**Which thickness of a film with (001) faces gives TiSi (Pnma) the wanted density of states near the Fermi level**

Here is how I found the thickness of a film with (001) faces at which TiSi (Pnma) has a density of states near the Fermi level of 0.831 states/eV per atom, to within 0.030 states/eV per atom. All runs were done with PBEsol in GPAW. The settings open to us are 5, 9.9, 14.9 and 19.9 Å, and no other values can be run.

To begin with I tried 5 Å, which gave 1.221 states/eV per atom. With the first run at the very end of the range and its value too high, there was just one direction left to go. 14.9 Å came next and gave 0.687 states/eV per atom. I then tried 9.9 Å, between 5 Å and 14.9 Å, since the target lies between the results at those two settings. The result was 0.841 states/eV per atom. Since this lies within the tolerance, the search was complete after three runs.